The task is to find, among 14 crystals of space group C2/m, one whose maximum zone-centre phonon frequency without LO shift is 433 cm⁻¹ within 20 cm⁻¹. The maximum zone-centre phonon frequency without LO shift comes from SevenNet-0+D3(BJ) calculations in SevenNet 0.13.0, run for one candidate at a time. Earlier calculations give the bulk modulus for every candidate, listed below.

| candidate | bulk modulus (GPa) |
|---|---|
| Hf2SnS6 | 41.2 |
| Sr2CdTeO6 | 114.0 |
| LuGaO3 | 134.0 |
| Sr2ScTaO6 | 151.8 |
| Sr3Ca2O5 | 89.1 |
| ScGaCu2O4 | 140.1 |
| Sb4Te3S3 | 33.7 |
| ScInCu2O4 | 131.5 |
| GeSn2Se6 | 24.4 |
| HfSiSn2O8 | 207.9 |
| BaZr2O5 | 116.0 |
| AlInSi2O7 | 155.3 |
| ScAlCu2O4 | 143.3 |
| HfSiGe2O8 | 219.4 |

For crystals of space group C2/m, earlier results link a higher bulk modulus to a higher maximum zone-centre phonon frequency without LO shift in most cases. This is used to pick the next candidate.

I started with ScInCu2O4 and got a maximum zone-centre phonon frequency without LO shift of 674 cm⁻¹. The result is above the target, so I moved to a crystal with a lower bulk modulus, namely Sr3Ca2O5 at 89.1 GPa. It gives 422 cm⁻¹. The value is acceptably close to 433 cm⁻¹, which makes this crystal the answer.